# Worked example: tuning the density of WMoSeS3 (P3m1) through the biaxial strain in the (0001) plane

Problem: at which biaxial strain in the (0001) plane does the density of WMoSeS3 (P3m1) reach 7.31 g/cm³, within 0.01 g/cm³? We answer this with PBE+D3(BJ) calculations in GPAW 26.7.0. Calculations are available only at the following settings: -2.25, -1.5, -0.75 and 0 %.

To start, we try 0 %, which gives 7.04 g/cm³. Recall that stretching a crystal usually lowers its density. The value so far being too low, the next run takes −1.5 %, and the result is 7.22 g/cm³.

Fitting a straight line to the last two results puts the target at roughly −2.25 %. Running at −2.25 %, the nearest setting, gives 7.31 g/cm³. Here the result meets the target within the tolerance, and the search is complete after three runs.